## Finding the biaxial strain in the (0001) plane that gives GaIn3Se3S (P3m1) a chosen minimum direct gap

Which biaxial strain in the (0001) plane yields a minimum direct gap of 0.963 eV (within 0.040 eV) for GaIn3Se3S (P3m1)? We answer with r2SCAN+D3(BJ) calculations in the unnamed code. Runs are possible at -2, -1, 0, +1 and +2 %, and at no other setting.

We start at +1 % and obtain 0.776 eV.

That is too low, and one run does not show which way to go, so we try 0 %. It gives 0.965 eV.

With this run the target 0.963 eV is met within the tolerance. The search is complete after two runs.

Interpolation between the runs puts exactly 0.963 eV at about +0.01 %.